## Locating the thickness of a film with (11-20) faces at which PdPt (R-3m) reaches a target mean nearest-neighbour distance

The question is which thickness of a film with (11-20) faces brings the mean nearest-neighbour distance of PdPt (R-3m) to 2.6532 Å, within 0.0020 Å. Calculations with EAM in LAMMPS 22 Jul 2025 answer it. Runs are available only at 5.5, 6.9, 8.2 and 9.6 Å.

The first run, at 5.5 Å, gives 2.6170 Å. The first run used the setting at one end of the range, and its value came out too low. That leaves only the settings on one side, so 6.9 Å is tried next. It gives 2.6391 Å. Not far enough yet. Continuing in the same direction to 9.6 Å: 2.6538 Å. This meets the target of 2.6532 Å within tolerance, so no further runs are needed.

All runs described above are listed below in the order performed.

```
thickness (Å)  mean nearest-neighbour distance (Å)
5.5                                         2.6170
6.9                                         2.6391
9.6                                         2.6538
```